To find which of 9 films with (001) faces has an electron affinity of 5.3 eV within 0.2 eV, candidates are calculated singly with PBEsol in GPAW. For each candidate, the band gap is known from earlier calculations:

| candidate | crystal structure | film | band gap (eV) |
|---|---|---|---|
| SrMgO2(001) | Pnma | 5.4 Å | 2.7 |
| TiO2(001) | Pnma | 18.1 Å | 2.7 |
| GeO2(001) | Pbcn | 7.2 Å | 2.0 |
| BaO2(001) | I4/mmm | 13.5 Å | 2.1 |
| LiCl(001) | rock salt | 12.7 Å | 5.9 |
| Y2HfO5(001) | Cmcm | 10.8 Å | 3.2 |
| Si3GeO8(001) | Immm | 9.1 Å | 2.2 |
| HfO2(001) | Pbca | 10.1 Å | 3.2 |
| Cd2P3I(001) | C2/c | 7.4 Å | 0.3 |

For films with (001) faces, earlier results link the band gap to the electron affinity: where the band gap is larger, the electron affinity is mostly smaller. The choice of candidates follows this.

A first calculation for HfO2(001) yields 4.0 eV.

The target lies above this value, so GeO2(001), at a smaller band gap of 2.0 eV, is calculated next: 5.4 eV.

This is the crystal sought. The search took two runs.